## Value of the share of Th replaced by Gd for a chosen lattice parameter a in ThFe3 (R-3m)

Calculations with PBEsol in the unnamed code are used to find the share of Th replaced by Gd that brings the lattice parameter a of ThFe3 (R-3m) to 5.009 Å, within 0.003 Å. Calculations are available only at the following settings: 0, 33.3, 66.7 and 100 %.

A first run is made at 0 %. It gives 5.041 Å.

Because the first setting lay at the limit of the range and the value came out too high, only one side is left to search. The run at 66.7 % gives 5.009 Å.

The result meets the target of 5.009 Å within the tolerance, so no further run is needed. The search took two runs.